The question is which of 9 crystals that contain phosphorus has a minimum direct gap of 0.52 eV, within 0.10 eV. The minimum direct gap is calculated with PBEsol in CP2K, one candidate at a time. The geometries come from a prior relaxation with r2SCAN.

The mean atomic mass is available for all candidates. The table shows it.

\begin{tabular}{lrr}
\hline
candidate & structure & mean atomic mass (u) \\
\hline
Na2AsPH8O10 & Pm & 15 \\
Al2In3As3P2 & Cm & 69 \\
InPO4 & I4\_1/amd & 35 \\
CuP2 & P2\_1/c & 42 \\
AlGa2In3P6 & Pm & 58 \\
AgP2 & P2\_1/c & 57 \\
ScPO4 & I4\_1/amd & 23 \\
AlGa2InP4 & Cm & 51 \\
Ag3SnP7 & P2\_1/m & 60 \\
\hline
\end{tabular}

Among crystals that contain phosphorus, a higher mean atomic mass mostly goes with a smaller minimum direct gap. Earlier results show this. The search uses it as a guide. CuP2 is calculated first. It gives 0.79 eV. Too high. The next pick is AlGa2InP4, whose mean atomic mass is higher, at 51 u. It gives 1.01 eV. AlGa2InP4 did not bring the result closer. The mean atomic mass is only a rough guide. Since the value is too high, AlGa2In3P6 follows. Its mean atomic mass of 58 u is higher. The calculation gives 1.02 eV. The rule of thumb fails for AlGa2In3P6. Its result lies further from the target. Other factors besides the mean atomic mass matter. Since the value is too high, Ag3SnP7 follows. Its mean atomic mass of 60 u is higher. The calculation gives 0.60 eV. This crystal matches the target of 0.52 eV. The search is complete after four runs.